Which of these 11 crystals of space group P3m1 reaches a minimum optical phonon frequency of 69 cm⁻¹ (within 2 cm⁻¹)? We check one candidate after another with PET-OMat-S calculations in UPET 0.3.1.

From previous calculations, we already know the bulk modulus of every candidate. They are listed below.

| candidate | bulk modulus (GPa) |
|---|---|
| MgCdHgTe3 | 34 |
| Zr3Hf2NbN6 | 247 |
| Mg8Te3SeS4 | 43 |
| MgCd5Te4Se2 | 37 |
| SiC2 | 245 |
| InBSbN | 81 |
| Co2Ni6Si3Ge | 202 |
| Cd3HgSeS3 | 50 |
| Mg2Cu4Te3S3 | 55 |
| LiAgCl2 | 24 |
| Zn5HgSe2S4 | 60 |

In earlier results for crystals of space group P3m1, the crystals with a higher minimum optical phonon frequency were mostly the ones with a higher bulk modulus, so we use the bulk modulus to guide the search. The first candidate is MgCd5Te4Se2, and its minimum optical phonon frequency comes out as 19 cm⁻¹. That is too low, so we pick a crystal with a higher bulk modulus next: InBSbN, whose bulk modulus is 81 GPa. It gives 68 cm⁻¹. This is close enough to the target of 69 cm⁻¹, so the search ends with this crystal after two runs.